Finding the strain along [111] under uniaxial stress at which CaO (rock salt) reaches a wanted volume per atom

For CaO (rock salt), we ask which strain along [111] under uniaxial stress gives a volume per atom of 13.57 Å³, with a tolerance of 0.01 Å³, and answer it with rigid-ion Morse runs in LAMMPS. Runs can be performed at -1.6, -0.8, 0, +0.8 and +1.6 %, but not at any intermediate setting.

Our first run is at 0 % and gives 13.61 Å³. The value we have is too high, and stretching a crystal usually gives it more volume. This places the next run at −0.8 %, which returns 13.57 Å³. The result falls within the tolerance, and no further runs are needed.